## A target band gap among crystals that contain zirconium

We look for a band gap of 3.2 eV, within 0.1 eV, among 14 crystals that contain zirconium. The candidates are calculated one after the other with LAK, run in VASP. For every candidate, the mean nearest-neighbour distance is already known from earlier calculations. Here they are.

```
candidate    structure  mean nearest-neighbour distance (Å)
ZrSe           WC type                                2.782
ZrGe2SnO6          R3m                                2.007
Zr4CoIr3Sb4      P-43m                                2.711
ZrTi3C4           Cmmm                                2.209
ZrSiO4            R-3m                                1.931
Zr2HfTiO8         C2/m                                2.032
ZrHfN2           P-6m2                                2.288
Ba2ZrTiO6         Amm2                                2.151
ZrTi2Ni2Si3         Pm                                2.400
ZrHfPb2O6         I4mm                                2.144
Zr2NbO6           Immm                                2.210
ZrTi3NbN5         I4mm                                2.142
ZrSiO4         P-42_1m                                1.835
ZrHfO4          P2_1/c                                2.095
```

Among crystals that contain zirconium, a larger mean nearest-neighbour distance has mostly gone with a smaller band gap in earlier results. This helps us decide which candidate to try.

We begin with ZrGe2SnO6. Its band gap comes out as 2.7 eV.

Too low. To bring the value up, we move to a smaller mean nearest-neighbour distance. The next candidate is ZrSiO4 (R-3m) with 1.931 Å, and it gives 2.0 eV.

The result for ZrSiO4 (R-3m) moved away from the target, against the rule of thumb. So the mean nearest-neighbour distance is not all that matters. The search goes on. We are below the target, so the next crystal should have a smaller mean nearest-neighbour distance. ZrSiO4 (P-42_1m) fits, with 1.835 Å, and gives 3.3 eV.

ZrSiO4 (P-42_1m) meets the target with 3.3 eV. The search ends after three runs.